## The volume per atom of Mg2SiO4 (I4/mmm) as a function of pressure: locating a target value

We look for the pressure that brings the volume per atom of Mg2SiO4 (I4/mmm) to 9.119 Å³, allowing a tolerance of 0.020 Å³. The calculations use rigid-ion Morse in LAMMPS. Calculations are available only at 0, 2.5, 5 and 10 GPa, so the answer has to be one of these settings.

Starting at 0 GPa, we find 9.559 Å³. With the value too high, the relevant fact is that pressure lowers the volume per atom. Accordingly the next run uses 5 GPa, giving 9.317 Å³. From a straight line through the two latest points, the target should lie at roughly 9.1 GPa. A run at 10 GPa, the nearest setting to this, yields 9.106 Å³. That is close enough to 9.119 Å³, and the search stops after three runs.